Locating the share of Mo replaced by Nb at which TiMo7 (Cmmm) reaches the wanted lattice parameter a

Goal: find the share of Mo replaced by Nb at which the lattice parameter a of TiMo7 (Cmmm) reaches 6.332 Å, within 0.002 Å. We run r2SCAN calculations in VASP 6.6.1. The only settings we can calculate are 0, 3.57, 7.14 and 14.29 %.

The run at 3.57 % gives 6.318 Å. Too low so far, and the direction is unclear from a single run. We add a run at 7.14 %: 6.332 Å. That lies close enough to 6.332 Å, and the search ends after two runs.